# Adjusting share of S replaced by Se to reach a given mean nearest-neighbour distance in CdS (zinc blende)

For CdS (zinc blende), the share of S replaced by Se giving a mean nearest-neighbour distance of 2.5866 Å, within 0.0030 Å, is located through SCAN calculations in VASP 6.6.1. The answer must come from runs at 0, 25, 50, 75 and 100 %, since these are the only settings that can be computed.

The first run, at 25 %, gives 2.5541 Å. The result falls short of the target. A second run at 0 %, to find the direction, gives 2.5372 Å.

A linear estimate from the last two runs puts the target at about 73 %. The run at 75 %, the closest setting, gives 2.5915 Å. Next is 50 %, between 25 % and 75 %, which bracket the target. It gives 2.5776 Å. Look at 50 % and 75 %. No other setting lies between them. The target of 2.5866 Å falls between their results. But both results miss the tolerance. So the search ends with 75 % as the closest, at 2.5915 Å. Drawing a straight line between the two results gives about 66 %.

Below, the runs appear in the order in which they were made, with their results.

<table>
<tr><th>share replaced (%)</th><th>mean nearest-neighbour distance (Å)</th></tr>
<tr><td>25</td><td>2.5541</td></tr>
<tr><td>0</td><td>2.5372</td></tr>
<tr><td>75</td><td>2.5915</td></tr>
<tr><td>50</td><td>2.5776</td></tr>
</table>